### Films that contain barium screened for ionisation energy

We look for an ionisation energy of 6.4 eV, within 0.1 eV, among 8 films that contain barium. Each candidate gets its own optB88-vdW calculation in CP2K. All structures come from an earlier relaxation with PBEsol. We start from earlier calculations of the band gap. The table gives it for every candidate.

```
candidate      crystal structure                    film  band gap (eV)
BaH2(010)                   Pnma                   4.1 Å          2.783
Ba2ICl3(001)                   –   9 Å, I at the surface          4.255
BaZn2P2(101)              I4/mmm                   3.8 Å          0.497
BaSrS2(110)                    –  8 Å, Ba at the surface          1.913
BaCaF4(11-20)               R-3m                   6.2 Å          5.323
Ba2BrCl3(001)                  –  9 Å, Br at the surface          4.946
Ba2Cl3F(001)                   –   9 Å, F at the surface          4.700
BaCl2(001)                     –  9 Å, Cl at the surface          5.162
```

Earlier work on films that contain barium links band gap to ionisation energy. A larger band gap mostly comes with a higher ionisation energy. The choice of candidates follows this. BaSrS2(110) is calculated first and gives 3.8 eV. Below target. We move to a larger band gap and calculate BaCaF4(11-20), at 5.323 eV. This gives 6.5 eV. Its result meets the target of 6.4 eV. This crystal is the answer.